Selecting a crystal by lattice parameter a from crystals with the rock-salt structure

A lattice parameter a of 5.4895 Å, within 0.0800 Å, is the target for a search among 16 crystals with the rock-salt structure. The calculations use revTPSS in VASP 6.6.1, one candidate after another. The mean atomic mass of each candidate is already known:

```
candidate,mean atomic mass (u)
PbTe,167.40
AsTe,101.26
LuS,103.52
ZrN,52.62
NiS,45.38
ScN,29.48
AgCl,71.66
NaI,74.95
CdTe,120.00
CsF,75.95
GeTe,100.11
CdO,64.20
AlAs,50.95
TiN,30.94
LuTe,151.28
LaAs,106.92
```

For crystals with the rock-salt structure, earlier results link a higher mean atomic mass to a larger lattice parameter a in most cases. The choice of the next candidate follows this trend.

First comes ScN. Its lattice parameter a is 4.5150 Å. The result is too low. A crystal with a higher mean atomic mass follows, CsF at 75.95 u, and gives 6.0457 Å. A straight line through the last two results puts the target at a mean atomic mass of about 59.06 u. Of the crystals left, CdO comes nearest (64.20 u) and gives 4.7303 Å. The last two results, joined by a straight line, call for a mean atomic mass near 70.98 u. Among those left, AgCl (71.66 u) is closest. It gives 5.5210 Å. This crystal meets the target of 5.4895 Å within the tolerance and is the one that was looked for.